The question for InN (wurtzite) is at which biaxial strain in the (10-10) plane its density reaches 7.24 g/cm³, within 0.02 g/cm³. We answer it with PBEsol calculations in VASP 6.6.1. Only the settings -4.5, -3, -1.5 and 0 % are available for runs.

The first run, at 0 %, gives 6.90 g/cm³. Our current value was too low. Physics helps here: stretching a crystal usually lowers its density. That fixes the side of the next setting, -3 %, and the run there gave 7.13 g/cm³. Taking a straight line through the last two runs, we expect the target near -4.4 %. The run at -4.5 %, the nearest setting available, gives 7.25 g/cm³. This lies close enough to the target value of 7.24 g/cm³, so no further runs are needed.

The table below lists all runs described above, in the order in which they were made.

```
strain (%)  density (g/cm³)
0                      6.90
-3                     7.13
-4.5                   7.25
```